A crystal with a prescribed transverse speed of sound from among crystals that contain beryllium

Which of 11 crystals that contain beryllium reaches a transverse speed of sound of 2.7 km/s, within 0.1 km/s? To answer this, I computed the transverse speed of sound of one candidate at a time with PET-OMAD-S in UPET 0.3.1. For all candidates the mean atomic mass is available beforehand. I list it in the following table.

```
candidate     structure  mean atomic mass (u)
Be5CdTe3S3         P3m1                  53.0
ZrBe5            P6/mmm                  22.7
ZnBe5            P6/mmm                  18.4
ZnBe2Cu3          P-3m1                  45.7
Be3HgTe4          P-43m                  92.3
BeCd2Te2Se         P3m1                  94.7
HfBe5            P6/mmm                  37.3
BeCd2Te2S         I-4m2                  86.8
ZnBeTeSe          I-4m2                  70.2
Zn3Be2Te3Se2        R3m                  75.5
LiBeP            P4/nmm                  15.6
```

The choice of candidates was guided by earlier results for crystals that contain beryllium, in which a higher mean atomic mass was mostly accompanied by a lower transverse speed of sound.

The first candidate was BeCd2Te2Se, for which I obtained a transverse speed of sound of 1.5 km/s. The result lies below the target, which calls for a lower mean atomic mass. I took ZnBeTeSe, at 70.2 u, and its calculation gave 2.5 km/s. With the result too low, I selected ZnBe2Cu3, which has a lower mean atomic mass of 45.7 u. It yielded 2.7 km/s. With this result inside the tolerance, I identified this crystal as the one sought.